Here is how I searched the 12 crystals that contain cobalt for one with a longitudinal speed of sound of 5.526 km/s, to within 0.070 km/s. Each longitudinal speed of sound was calculated separately with PET-OMat-S in UPET.

Below is a table of the candidates with their mean atomic mass, known in advance.

| candidate | structure | mean atomic mass (u) |
|---|---|---|
| FeCoRuGe | R-3m | 72.12 |
| CoCu2RhIr2 | Pmm2 | 112.23 |
| Ta2CoCuSn2 | P3m1 | 120.30 |
| MnFeCo2Ni4 | C2/m | 57.93 |
| CoNi2AuSn4 | P2/m | 106.02 |
| Al2CoCu2 | R3m | 48.00 |
| CoNi4Si10 | I4/mmm | 38.30 |
| FeCoPt | I4mm | 103.29 |
| TaCoCuIr | Pmmm | 123.91 |
| MnFe4Co3 | Pm | 56.89 |
| CoPtRuSi6 | P-3m1 | 58.18 |
| Co9Ni2Pt | P4/mmm | 70.24 |

For crystals that contain cobalt, earlier results show the mean atomic mass and longitudinal speed of sound mostly move in opposite directions: where the mean atomic mass is higher, the longitudinal speed of sound is mostly lower. That guided the choice. For CoNi2AuSn4, the first one I calculated, the result was 4.013 km/s. That is too low, so next I took a crystal with a lower mean atomic mass: Al2CoCu2, whose mean atomic mass is 48.00 u. It gave 5.506 km/s. This is therefore the crystal the search was meant to find, reached after two runs.